For CrO3 (Ama2), we ask which biaxial strain in the (001) plane gives a minimum direct gap of 1.931 eV, with a tolerance of 0.007 eV, and answer it with vdW-DF2 runs in SIESTA 5.4.2. We used structures previously relaxed at the PBE+D3(BJ) level. Runs can be performed at -3.6, -2.4, -1.2 and 0 %, but not at any intermediate setting.

A first run at 0 % gives 1.992 eV.

The first run used an end setting of the range and gave a value that is too high, so only settings on one side remain. We therefore continue with −2.4 %, which gives 1.914 eV.

The target lies between the results at −2.4 % and 0 %, so we try −1.2 % in between, which gives 1.951 eV.

The search ends without a match. Results for −2.4 % and −1.2 %, two adjacent settings, enclose 1.931 eV but both miss the tolerance. We report −2.4 %, at 1.914 eV, as the closest, and estimate from a straight line that the target would be reached at about −1.8 %.